Calculations with MACE-MPA-0 in MACE 0.3.16 are made one candidate at a time to find which of 13 crystals that contain sodium has a maximum zone-centre phonon frequency without LO shift of 297 cm⁻¹, within 30 cm⁻¹. Values of bulk modulus for all candidates are available from previous calculations:

```
candidate      structure  bulk modulus (GPa)
Na3CuCl4           P-43m                22.7
NaLaBi            I4/mmm                24.0
NaLuO2          I4_1/amd               101.1
NaCdAgSiS4           I-4                44.9
NaAs              P4/mmm                42.3
Na6CS              P-6m2                20.3
Na7AgB4O10            P1                50.0
Na5Sr2As3         I4/mmm                25.9
NaLiCo2O4           P2/m               105.4
Na2TaNbO6         P4/mmm               182.6
Na12In2CuAgO8       Amm2                35.1
NaSbTeSe             R3m                29.5
NaLiMn2O4           P2/m               104.2
```

Earlier results for crystals that contain sodium show that a higher bulk modulus mostly comes with a higher maximum zone-centre phonon frequency without LO shift. This trend guides the choice of candidates.

1. For Na12In2CuAgO8, the first candidate, the maximum zone-centre phonon frequency without LO shift comes out as 589 cm⁻¹.
2. With the result too high, the search turns to a lower bulk modulus. Na6CS, with 20.3 GPa, gives 302 cm⁻¹.

The search ends here, since this crystal meets the target within the tolerance.